The aim was a density of 4.223 g/cm³ for Sc2AlN3 (C2/c), within 0.007 g/cm³, by varying the biaxial strain in the (100) plane. Calculations used PET-MAD-S 1.6 in UPET 0.3.1. Only 0, +0.5, +1 and +1.5 % are available as settings for the runs.

A first calculation at 0 % yields 4.244 g/cm³.

It is known that stretching a crystal usually lowers its density. The result so far was too high, so the next setting was +0.5 %. This gave 4.209 g/cm³.

Neither 0 % nor +0.5 % gives a result within the tolerance, although the two settings are neighbours and the target of 4.223 g/cm³ lies between their results. The best result is 4.209 g/cm³, for +0.5 %. A straight line through both results reaches the target at roughly +0.30 %.